Selection of crystals of four elements with a given density

Using PBEsol in VASP 6.6.1, the density of 9 crystals of four elements is calculated one candidate at a time until one lies within 0.200 g/cm³ of 10.539 g/cm³.

The following table lists the mean atomic mass of each candidate, which is already available.

| candidate | structure | mean atomic mass (u) |
|---|---|---|
| AlCuPtRu2 | I4mm | 97.55 |
| Mg2ZrPbO6 | Fm-3m | 44.30 |
| TaV2MoC4 | C2/m | 53.35 |
| Sr2TiSnO6 | Pmm2 | 43.78 |
| V2GeSnH2 | Pmm2 | 49.21 |
| Fe3Co2Ni6Pt | Pm | 69.39 |
| CaMoSO2 | P4/mmm | 40.02 |
| ScAgSeS | Cc | 65.96 |
| HfTi2SiO8 | P2/m | 35.86 |

Since earlier results for crystals of four elements mostly pair a higher mean atomic mass with a higher density, the candidates are chosen accordingly.

For the first candidate, CaMoSO2, the density comes out as 4.470 g/cm³. This lies below the target. With its higher mean atomic mass of 69.39 u, Fe3Co2Ni6Pt is calculated next and gives 10.450 g/cm³. This crystal satisfies the tolerance and is the one looked for, and the search concludes after two runs.